**Finding the share of Te replaced by S at which Ga2TeSe (single layer) reaches a target mean nearest-neighbour distance**

Which share of Te replaced by S gives Ga2TeSe (single layer) a mean nearest-neighbour distance of 2.472 Å? We accept results within 0.010 Å. The calculations use GPAW 26.7.0 with r2SCAN. The available settings are 0, 33.3, 66.7 and 100 %. Runs at any other setting are not possible.

Our first calculation is at 33.3 %. It yields 2.452 Å. The value is too low. We do not yet know the direction, so a second run is made at 66.7 %. The result is 2.429 Å.

We draw a straight line through the last two results. It meets the target near 4 %. We run at 0 %, the closest setting, and get 2.504 Å. There is no setting between 0 % and 33.3 %. The target, 2.472 Å, falls between their results, but neither is close enough. The best we can do is 33.3 %, which gives 2.452 Å. If the value changed linearly between the two, it would reach the target at about 20 %.